A search over the share of Ti replaced by Sn for a desired lattice parameter c in TiO2 (I4_1/amd)

The aim is to determine the share of Ti replaced by Sn at which the lattice parameter c of TiO2 (I4_1/amd) reaches 10.2057 Å to within 0.0010 Å. The question is addressed through calculations with HSE06 in the unnamed code. Runs were possible at 0, 25, 50, 75 and 100 % only, and the discussion below is confined to these settings.

As a starting point, the calculation at 75 % gives 10.2033 Å. This value is below the target, and a single run does not reveal in which direction the setting should change. A second calculation is therefore made at 25 %, giving 9.9131 Å. As the last step proved to be in the wrong direction, the search turns to 100 %, on the other side, where the value is 10.2064 Å. As this value is within the tolerance of the target, the search is concluded, having required three runs in total. Interpolation between the calculated points indicates that exactly 10.2057 Å would correspond to a setting of about 94.4 %.